This search runs through 14 crystals that contain silicon one at a time, calculating the minimum direct gap with WC in SIESTA, until one gives 1.604 eV within 0.100 eV.

Earlier calculations give the mean nearest-neighbour distance of each candidate:

| candidate | structure | mean nearest-neighbour distance (Å) |
|---|---|---|
| Zr2TiSiO8 | I-4 | 1.82 |
| Hf3Si3N8 | Pm | 1.82 |
| SiGe | Pmma | 2.40 |
| Si3SnO8 | Fmm2 | 1.64 |
| Li2HgSiSe4 | I-42m | 2.39 |
| ZrHf2SiO8 | Pmm2 | 1.99 |
| Si3GeO8 | Immm | 1.79 |
| ZnAl6SiN8 | Pm | 1.85 |
| In4SiO8 | C2/m | 1.98 |
| ZrSi5C6 | P3m1 | 1.92 |
| Si3N4 | P6_3/m | 1.74 |
| Y6ZnSiN8 | Pm | 2.12 |
| ZnAu2SiS4 | I-42m | 2.28 |
| Si7Ge | R-3m | 2.37 |

Previous results on crystals that contain silicon indicate that the minimum direct gap is mostly smaller when the mean nearest-neighbour distance is larger. This trend directs the search.

The search starts with Zr2TiSiO8, which gives 3.374 eV. This is too high, so the next candidate has a larger mean nearest-neighbour distance: ZnAu2SiS4, with 2.28 Å. It gives 0.461 eV. The last two results define a straight line that reaches the target at a mean nearest-neighbour distance of about 2.10 Å. The next candidate, Y6ZnSiN8 (2.12 Å), gives 1.167 eV. By a linear estimate, the target corresponds to a mean nearest-neighbour distance of about 2.02 Å. Among the remaining crystals, ZrHf2SiO8 at 1.99 Å is closest. It gives 1.631 eV. The search ends with this crystal.